The question here is what strain along [100] under uniaxial stress brings the volume per atom of HfCl4 (P2/c) to 27.173 Å³, to within 0.020 Å³. Calculations with PBE+D3(BJ) in VASP answer it. The runs are limited to the following settings: -1, 0, +1 and +2 %.

At 0 % the result is 27.281 Å³.

Stretching a crystal usually gives it more volume. Given that the value is too high, -1 % is the sensible next setting, and it gives 27.162 Å³.

That meets the target of 27.173 Å³ within the tolerance. The search is finished.